Task: find the volume per atom at which the band gap of Ge (diamond) reaches 0.67 eV, within 0.03 eV. Each run calculates the band gap with HSE06 in the unnamed code. Runs are possible only at 21.282, 21.977, 22.694, 22.831, 23.41, 23.888 and 24.127 Å³.

The search starts at 21.977 Å³ with a result of 0.99 eV. The result lies above the target, and a single run gives no direction. The run at 21.282 Å³ gives 1.10 eV. From a straight line through the last two results, the target lies near 24.00 Å³. At 23.888 Å³, the closest available setting, the result is 0.33 eV.

A straight line through the last two runs reaches the target at about 22.74 Å³. The nearest available setting, 22.694 Å³, gives 0.87 eV. The linear estimate from the last two runs is about 23.14 Å³. The next run uses the nearest available setting, 23.41 Å³, and gives 0.61 eV. The target is bracketed by 22.694 Å³ and 23.41 Å³. A run at 22.831 Å³, in between, gives 0.78 eV. The target 0.67 eV lies between the results for the neighbouring settings 22.831 Å³ and 23.41 Å³, but neither is within the tolerance. The closest is 23.41 Å³, with 0.61 eV. A straight line between the two results reaches the target at about 23.21 Å³.